### Candidates for a given elastic constant C12 from crystals of two elements

The question is which of 9 crystals of two elements has an elastic constant C12 of 49 GPa, within 5 GPa. The elastic constant C12 is calculated one candidate at a time with MACE-MPA-0 in MACE. Earlier calculations provide one volume per atom per candidate. The table lists these values.

| candidate | structure | volume per atom (Å³) |
|---|---|---|
| CoGe | CsCl type | 11.93 |
| GeO2 | P4_2/mnm | 9.73 |
| Al5Co | P4/mmm | 14.74 |
| AsP4 | I4/mmm | 17.70 |
| TiO | rock salt | 9.66 |
| ZnPt3 | Cu3Au type | 15.14 |
| NbC | zinc blende | 14.15 |
| Al5Ni2 | R-3m | 14.20 |
| SiGe3 | P-6m2 | 22.71 |

Earlier results indicate a rule for crystals of two elements. Those with a larger volume per atom mostly show a lower elastic constant C12. The search relies on this rule.

The first candidate is Al5Ni2. Its elastic constant C12 comes out as 76 GPa.

Too high, so we move to a larger volume per atom. The candidate is ZnPt3, at 15.14 Å³. The calculation yields 175 GPa.

Against the trend, ZnPt3 gives a result further from the target. The search goes on, with volume per atom as a guide but not a rule. We are above the target, so I chose SiGe3, which has a larger volume per atom (22.71 Å³). The calculation gives 52 GPa.

This matches the target of 49 GPa within the tolerance. It is the crystal that was sought.